Among 10 crystals that contain nitrogen, the aim is to find one with an effective electron mass of 1.4 mₑ, within 0.1 mₑ, by calculating the effective electron mass with mBJ in VASP for one candidate after another. All structures had first been relaxed with HSE06.

The table below summarises the band gap of the candidates, known from earlier calculations.

| candidate | band gap (eV) |
|---|---|
| Sc2AlInN4 (P4mm) | 1.10 |
| MgZnC2N4 (I2_12_12_1) | 5.55 |
| MgZn3C4N8 (R-3m) | 3.62 |
| MgWN2 (P6_3/mmc) | 1.32 |
| ZnSiN2 (Pna2_1) | 4.42 |
| BaTaNO2 (P4mm) | 2.48 |
| SrTaNO2 (P4mm) | 2.71 |
| SiC2N4 (Pn-3m) | 5.87 |
| MgCN2 (R-3m) | 5.17 |
| CaTaNO2 (P4mm) | 3.37 |

For crystals that contain nitrogen, earlier results indicate that the effective electron mass is mostly larger where the band gap is larger. The search uses this as a guide.

The search starts with BaTaNO2, which gives 0.6 mₑ. Since the result is too low, the next candidate has a larger band gap. This is SiC2N4, at 5.87 eV, and it gives 1.4 mₑ. The crystal thus meets the target within the tolerance, and the search ended.